Screening of crystals that contain copper for a chosen Debye temperature

Here the question is which of 12 crystals that contain copper reaches a Debye temperature of 398 K within 6 K, answered by calculating one candidate at a time with MEAM in LAMMPS 22 Jul 2025.

For reference, the table below lists the mean nearest-neighbour distance of all candidates, taken from earlier calculations.

```
candidate   structure  mean nearest-neighbour distance (Å)
CoCu             R-3m                                2.516
NiCu3      Cu3Au type                                2.539
Co2Cu            C2/m                                2.501
Co3Cu2           Immm                                2.488
CoCu3            Cmmm                                2.534
Cu3Pt2           R-3m                                2.597
Ni3Cu      Cu3Au type                                2.506
CoCu5            P2/m                                2.540
Cu2Pd5           C2/m                                2.570
Cu4Pt            Immm                                2.561
CoCu            Fd-3m                                2.542
Cu5Pt            C2/m                                2.564
```

Since, for crystals that contain copper, a larger mean nearest-neighbour distance has mostly been found together with a lower Debye temperature, this trend served as a guide for the choice.

The first candidate is Cu3Pt2, with a calculated Debye temperature of 277 K. Since the value is below the target, the next choice is CoCu3, whose mean nearest-neighbour distance is smaller at 2.534 Å. The result is 382 K. Joining the last two results by a straight line gives an estimated mean nearest-neighbour distance of about 2.524 Å, and CoCu (R-3m), with 2.516 Å, is the closest candidate left. Its result is 409 K. Based on the results so far and the rule guiding the search, the sought crystal should have a mean nearest-neighbour distance between 2.516 Å and 2.534 Å. None of the untried candidates falls in this interval, so the search ended without a match after three runs. The closest result was that of CoCu (R-3m), at 409 K.